The aim is to locate the pressure for which the density of PtIr (C2/m) comes to 21.61 g/cm³ within 0.03 g/cm³, using PBE in CP2K 2026.2. Keep in mind that the available settings are limited to 0, 2, 4, 6 and 8 GPa.

Starting at 2 GPa, the calculation yields 21.55 g/cm³. At this point the result is too low. We know that pressure raises the density, so the search moves to 4 GPa, and that run gives 21.69 g/cm³. Since 2 GPa and 4 GPa are neighbours and their results fall on either side of 21.61 g/cm³, there is no setting left between them to try. Neither is within the tolerance, so the best we can report is 2 GPa with 21.55 g/cm³, along with a linear estimate of about 2.9 GPa for where the target would be reached.